The goal is a net spin moment per atom outside the frozen 4f shells of 0.73 μB, within 0.04 μB, among 10 crystals that contain cobalt. Each candidate is calculated in turn, using PBE in VASP. For each candidate, the volume per atom from earlier calculations is as follows.

| candidate | structure | volume per atom (Å³) |
|---|---|---|
| PrCd2Co6Cu3 | P6_3/mmc | 14.5 |
| Tb2InCo2 | P4/mbm | 20.1 |
| TmCo4C | P6/mmm | 11.9 |
| Ho2Ga10Co | I4/mmm | 18.8 |
| Tm7InCo4Ge12 | P4/m | 18.4 |
| Er2Fe8Co13B6 | Fm-3m | 10.6 |
| SmCo2Si | Pnma | 15.6 |
| Tm2Cr15Co2 | R-3m | 13.3 |
| Dy2Co17B3 | R-3m | 11.9 |
| TmY2Co13C2 | P6/mmm | 12.6 |

Earlier results for crystals that contain cobalt show that those with a larger volume per atom mostly have a smaller net spin moment per atom outside the frozen 4f shells. This guides the choice of candidates.

For Tm2Cr15Co2, the first candidate, the result is 0.09 μB. The value lies below the target. Next is Er2Fe8Co13B6, whose volume per atom of 10.6 Å³ is smaller, and it gives 1.08 μB. Above target, so we choose a larger volume per atom. TmY2Co13C2 (12.6 Å³) gives 0.70 μB. This crystal is the one sought, so the search ends after three runs.